We want to find the biaxial strain in the (001) plane that brings the mean nearest-neighbour distance of CsAgO (I4/mmm) to 2.36 Å, give or take 0.01 Å, using PBE in the unnamed code. Runs can be done at -2, -1, 0, +1 and +2 %, but not at any setting in between or beyond.

At 0 %, the first result is 2.39 Å. Physics helps here: stretching a crystal usually moves its atoms apart. As the current value is too high, we move to −1 %. The result is 2.38 Å. From a straight line through the two latest results, the target should be reached at about −3.0 %. Running at −2 %, the nearest option, gives 2.36 Å. That is close enough to the target of 2.36 Å, so the search ends after three runs.

The runs discussed so far are summarised below in the order they were done.

| strain (%) | mean nearest-neighbour distance (Å) |
|---|---|
| 0 | 2.39 |
| −1 | 2.38 |
| −2 | 2.36 |